Problem: find the biaxial strain in the (001) plane at which the in-plane stress of FeNi (P4/mmm) reaches 1.88 GPa within 0.40 GPa. The in-plane stress is calculated with PBEsol in GPAW 26.7.0. The set of permitted settings is restricted to -1.5, -0.75, +0.75 and +1.5 %.

The first run, at +1.5 %, gives 4.39 GPa.

The setting +0.75 % is chosen next, since the value so far is too high and more stretching needs more tensile stress. The calculation at +0.75 % gives 2.16 GPa.

The tolerance is met, and no further runs are needed. The search took two runs.